The task is to find the biaxial strain in the (001) plane at which Hf2TaSeS5 (Cm) has a volume per atom of 21.91 Å³, to within 0.08 Å³. I use PBE+D3(BJ) in VASP 6.6.1 for the runs. Runs are possible at -1.5, 0, +1.5 and +3 %, and at no settings outside this list.

Starting at 0 %, I get 20.84 Å³. So far the result has been too low. Stretching a crystal usually gives it more volume, which is why I chose +3 % for the next run. The result was 21.87 Å³. The value is within the tolerance, which completes the search in two runs.